Calculations with WC in SIESTA 5.4.2 are used to determine the biaxial strain in the (111) plane at which InP (zinc blende) reaches a minimum direct gap of 0.335 eV, allowing a deviation of 0.010 eV. Calculations are available only at -0.75, 0, +0.75 and +1.5 %, so the answer can be given only in terms of these settings.

The search begins at 0 %, where the calculation yields 0.550 eV.
This is too high, and a single run does not show in which direction the setting should move, so a second run is made at −0.75 %, giving 0.581 eV.
Turning back, since the last step went the wrong way, the next run at +1.5 % gives 0.333 eV.
This lies within the tolerance of the target, and the search therefore ends here.